The task was to identify which of 15 crystals of space group Pmmm has a mean nearest-neighbour distance of 2.0466 Å within 0.0300 Å. The mean nearest-neighbour distance was computed successively for individual candidates with PET-OMat-S in UPET.

The following table gives the known mean atomic mass of each candidate.

| candidate | mean atomic mass (u) |
|---|---|
| ZnInCuSb2 | 97.45 |
| CsGeI2Cl | 98.96 |
| NiCuAgSn | 87.20 |
| Ti2TaNbO8 | 41.47 |
| Co3PdSi8 | 42.32 |
| TaNb3O8 | 48.97 |
| PtRu5 | 116.74 |
| NiCu3 | 62.33 |
| Mg3HgTe2Se2 | 85.83 |
| ZrTa3C4 | 85.26 |
| TiGe3O8 | 32.81 |
| MnFePd2 | 80.91 |
| Co2NiPt | 92.91 |
| Ta3Ge5 | 113.25 |
| Ta3Al5 | 84.72 |

For crystals of space group Pmmm, earlier results indicate that the mean nearest-neighbour distance is mostly larger where the mean atomic mass is higher. The search made use of this relation.

The search started with Co2NiPt, whose mean nearest-neighbour distance comes out as 2.4647 Å. With the value above the target, the search moved to NiCu3, a crystal with a lower mean atomic mass (62.33 u), which gives 2.5150 Å. The value for NiCu3 departs further from the target, against the expected trend, so the mean atomic mass evidently does not determine the outcome alone. To lower the result, we selected a crystal with a lower mean atomic mass: TiGe3O8, at 32.81 u. Its calculation yields 1.9140 Å. Linear estimation from the two most recent results points to a mean atomic mass of about 39.32 u. Among the remaining crystals, Ti2TaNbO8, with 41.47 u, is closest and gave 2.0031 Å. Fitting a straight line to the last two points, the target corresponds to a mean atomic mass near 45.70 u. TaNb3O8, at 48.97 u, is the nearest candidate left and yields 2.0367 Å. The result lies within the tolerance, and this crystal is therefore the one sought.